Calculations with PET-MAD-S 1.6 in UPET are made for one candidate after another, to find which of 11 crystals that contain carbon has a shear modulus of 33.8 GPa within 5.0 GPa. Values of formation energy from prior calculations are available for all candidates:

```json
[
  {"candidate": "GePb3C2", "structure": "P2_1", "formation energy (eV/atom)": 1.11},
  {"candidate": "ZrSi4C5", "structure": "I-4", "formation energy (eV/atom)": -0.20},
  {"candidate": "Tl4C3", "structure": "R-3m", "formation energy (eV/atom)": 1.49},
  {"candidate": "HfTi4NbC6", "structure": "P3m1", "formation energy (eV/atom)": -1.00},
  {"candidate": "Zr3Hf3C2N4", "structure": "Amm2", "formation energy (eV/atom)": -1.72},
  {"candidate": "Hf2TaNbC4", "structure": "P4/mmm", "formation energy (eV/atom)": -0.92},
  {"candidate": "TaNbC2", "structure": "Cm", "formation energy (eV/atom)": -0.72},
  {"candidate": "Si4CN3", "structure": "Cmmm", "formation energy (eV/atom)": 0.31},
  {"candidate": "TaSi5Ge4C2", "structure": "Pm", "formation energy (eV/atom)": 0.26},
  {"candidate": "Ca2Y2Sb2C", "structure": "P-6m2", "formation energy (eV/atom)": -0.64},
  {"candidate": "Ta2NbC3", "structure": "P-3m1", "formation energy (eV/atom)": -0.72}
]
```

Within crystals that contain carbon, earlier data show that crystals with a higher formation energy mostly have a lower shear modulus. This is used to direct the search.

First, Ta2NbC3 is calculated, giving 132.9 GPa. Since the result is too high, GePb3C2 is chosen next for its higher formation energy of 1.11 eV/atom. The result is 33.6 GPa. This lies within the tolerance of the target, and the crystal is the one looked for. The search ends after two runs.